Finding a prescribed formation energy within crystals that contain iron

Among 9 crystals that contain iron, we seek one with a formation energy of -2.08 eV/atom (within 0.08 eV/atom). Candidates are calculated singly, with r2SCAN in VASP 6.6.1, until one meets this. Each candidate's mean nearest-neighbour distance, known from earlier work of this kind, is given in the table that follows.

| candidate | structure | mean nearest-neighbour distance (Å) |
|---|---|---|
| Al3Fe2 | I4/mmm | 2.427 |
| FeTe2 | Pnnm | 2.552 |
| Mn3Fe3SbP2 | P-6 | 2.356 |
| MnFeBi | P-62m | 2.721 |
| BaTiFe2O6 | R3 | 2.012 |
| Al3GaFe2 | C2 | 2.482 |
| LaFe2BiO6 | R-3 | 2.021 |
| FeRuBi2O6 | C2/m | 2.029 |
| Sc2FeGe2Sn4 | I4/mmm | 2.658 |

For crystals that contain iron, previous results indicate that the formation energy is mostly higher where the mean nearest-neighbour distance is larger. The search makes use of this when choosing the next crystal. First, MnFeBi is calculated, giving 0.46 eV/atom. That is too high, so the next candidate is a crystal with a smaller mean nearest-neighbour distance: FeRuBi2O6, whose mean nearest-neighbour distance is 2.029 Å. It gives -1.14 eV/atom. Since the value exceeds the target, the next candidate should have a smaller mean nearest-neighbour distance. This is BaTiFe2O6, at 2.012 Å, which yields -2.44 eV/atom. As the result lies below the target, the next choice is LaFe2BiO6, with a larger mean nearest-neighbour distance of 2.021 Å. It gives -1.95 eV/atom. The search ends here without a match. Judging by the results so far and the rule that guided the search, the crystal sought should have a mean nearest-neighbour distance between 2.012 Å and 2.021 Å, yet none of the candidates still untried falls in that range. The closest result was that of LaFe2BiO6, at -1.95 eV/atom.